At which thickness of a film with (001) faces does the mean nearest-neighbour distance of Zr2HfN3 (Immm) reach 2.2196 Å, within 0.0020 Å? We answer this with SevenNet-l3i5 calculations in SevenNet 0.13.0. The available settings are 4.9, 9.7, 14.6 and 19.4 Å. No other settings can be run.

The first run, at 4.9 Å, gives 2.1985 Å. After a first run at the end of the range that came out too low, only one direction is left. 14.6 Å gives 2.2357 Å. The target lies between the results at 4.9 Å and 14.6 Å. So we try 9.7 Å, between them. It gives 2.2201 Å. The value is close enough. The search ends after three runs.